# Finding the biaxial strain in the plane normal to [001] at which WSi2 (I4/mmm) reaches a chosen pressure

For WSi2 (I4/mmm), the question is what biaxial strain in the plane normal to [001] gives a pressure of 10.6 GPa, within 1.0 GPa. Runs at different settings were calculated in the unnamed plane-wave code with PBE. It should be kept in mind that runs are possible only at -3.84, -3.8, -2.28, -0.74, +0.51, +1.82 and +4.36 %.

The search starts at -3.8 %, where the result is 14.5 GPa. Because stretching a crystal lowers the pressure in it, and the value at this point is too high, it makes sense to move to -2.28 %. This run gave 8.3 GPa. Between -3.8 % and -2.28 % there are no further settings to try, and the target of 10.6 GPa lies between their results without either being within the tolerance. The closest result is 8.3 GPa, obtained with -2.28 %. A straight line between the two points crosses the target at about -2.844 %.